**Crystals of space group P-3m1 screened for a prescribed mean nearest-neighbour distance**

Among 12 crystals of space group P-3m1, the one with a mean nearest-neighbour distance of 2.1734 Å, within 0.0400 Å, is sought. The mean nearest-neighbour distance is calculated with r2SCAN in the unnamed code for one candidate at a time.

For all candidates, the mean atomic mass is available in advance, as listed below.

| candidate | mean atomic mass (u) |
|---|---|
| Nb4CN3 | 53.21 |
| In2O3 | 55.53 |
| MgZn2P2 | 43.40 |
| Rh3Si2 | 72.98 |
| In3Ag | 113.08 |
| AlGa2Co2 | 56.86 |
| ZrHf2C2N | 81.04 |
| SrSn2Sb2 | 113.71 |
| Mg2NbO3 | 31.59 |
| Al3Rh2 | 57.35 |
| NbRuN2 | 55.50 |
| Ti4In2SiO | 58.15 |

Earlier results for crystals of space group P-3m1 show that those with a higher mean atomic mass mostly have a larger mean nearest-neighbour distance. This is used to guide the choice of candidates.

The calculation of ZrHf2C2N is carried out first and gives 2.2874 Å.

A lower mean atomic mass is sought in the next candidate because the last result lies above the target. This leads to Rh3Si2, with 72.98 u, which gives 2.4038 Å.

Contrary to expectation, Rh3Si2 gives a value further from the target. This indicates that the mean atomic mass is not all that counts, and further candidates are considered. A lower mean atomic mass is sought in the next candidate because the last result lies above the target. This leads to NbRuN2, with 55.50 u, which gives 2.1160 Å.

A linear estimate from the last two results places the target near a mean atomic mass of 58.99 u. The closest remaining candidate is Ti4In2SiO, at 58.15 u, which yields 2.4587 Å.

This result is above the target, so a crystal with a lower mean atomic mass is taken next: In2O3, whose mean atomic mass is 55.53 u. It gives 2.1555 Å.

The search ends here, since this crystal reaches the target of 2.1734 Å within the tolerance after five runs.